### Selecting a crystal from crystals of two elements by its maximum atomic spin moment

Which of 10 crystals of two elements has a maximum atomic spin moment of 0.68 μB, to within 0.10 μB? To answer this, the maximum atomic spin moment is calculated candidate by candidate with r2SCAN, using VASP. Earlier calculations provide the volume per atom for every candidate, and these values are collected in the table below.

```json
[
  {"candidate": "CoIr (R-3m)", "volume per atom (Å³)": 12.8},
  {"candidate": "Ni7Cu (Fm-3m)", "volume per atom (Å³)": 10.6},
  {"candidate": "RuGe2 (I4/mmm)", "volume per atom (Å³)": 15.1},
  {"candidate": "VRh (CsCl type)", "volume per atom (Å³)": 14.0},
  {"candidate": "CoF3 (R-3c)", "volume per atom (Å³)": 11.6},
  {"candidate": "MnIr (Cmmm)", "volume per atom (Å³)": 14.4},
  {"candidate": "MnPt3 (Cu3Au type)", "volume per atom (Å³)": 15.0},
  {"candidate": "Gd2O3 (P-4m2)", "volume per atom (Å³)": 16.3},
  {"candidate": "MnPd3 (Cu3Au type)", "volume per atom (Å³)": 14.9},
  {"candidate": "MnNi (CsCl type)", "volume per atom (Å³)": 12.4}
]
```

In earlier results for crystals of two elements, those with a larger volume per atom have mostly shown a larger maximum atomic spin moment too, and the selection of candidates relies on this. The first candidate is MnIr, for which the maximum atomic spin moment comes out as 3.76 μB. The result is above the target, so we continue with CoF3, a candidate with a smaller volume per atom (11.6 Å³), and obtain 3.25 μB. Since the result lies above the target, we turn to a crystal with a smaller volume per atom, namely Ni7Cu at 10.6 Å³. It gives 0.72 μB. This lies within the tolerance around the target of 0.68 μB, so this crystal is the one sought, found after three runs.